Out of 13 films that contain gallium, we look for a crystal whose ionisation energy comes to 4.72 eV, allowing 0.06 eV. Its ionisation energy is computed candidate by candidate with PBEsol in SIESTA 5.4.2. Before these calculations, the crystal structures had been relaxed with a different method, namely r2SCAN. The band gap of every candidate is already known from earlier calculations, as the following table shows.

```
candidate            crystal structure    film  band gap (eV)
AlGa2N3(100)                    Cmc2_1  14.2 Å            2.4
AlGaInAs3(11-20)                  P3m1   8.3 Å            1.2
Al3GaBiAs3(11-20)                  R3m  10.3 Å            0.4
AlGa2As3(010)                   Cmc2_1   3.5 Å            2.2
ScAl2GaO6(10-10)                 P-3m1   8.2 Å            2.5
GaInP2(11-20)                      R3m   6.0 Å            0.5
Ga2In3Sb2As3(11-20)                R3m   8.6 Å            0.9
GaInAsN(11-20)                    P3m1   7.5 Å            0.6
Ga4BSb2As3(11-20)                  R3m   8.0 Å            0.6
Ga2InSb3(010)                     Imm2  20.2 Å            0.4
AlGaAsP(010)                        Cm  11.8 Å            1.0
ScGaN2(11-20)                     P3m1   6.7 Å            2.1
AlGa2As2P(010)                      Cm   4.0 Å            1.9
```

Earlier results for films that contain gallium show that those with a larger band gap mostly have a higher ionisation energy as well. This trend guides the choice of which candidate to try next. Our first calculation is for ScAl2GaO6(10-10), and it returns an ionisation energy of 6.22 eV. Being above the target, the result points toward a smaller band gap, so we calculate Ga2InSb3(010) (0.4 eV) and find 4.39 eV. A straight line through the last two results puts the target at a band gap of about 0.8 eV. Of the candidates left, Ga2In3Sb2As3(11-20) comes nearest, at 0.9 eV, and it gives 4.73 eV. Because this result meets the target of 4.72 eV within the tolerance, this crystal is the one the search was after.